We search for the strain along [0001] under uniaxial stress that brings the mean nearest-neighbour distance of Cr3Mo3Si2 (R32) to 2.407 Å, allowing 0.002 Å, using PBEsol in VASP 6.6.1. Only the settings -3, -1.5, 0, +1.5 and +3 % can be computed, and the search is restricted to them.

The first run, at 0 %, gives 2.398 Å.

So far the result is too low. It is known that stretching a crystal usually moves its atoms apart. This points to +1.5 % as the next setting, which yields 2.407 Å.

With this, the target is met and the search is complete.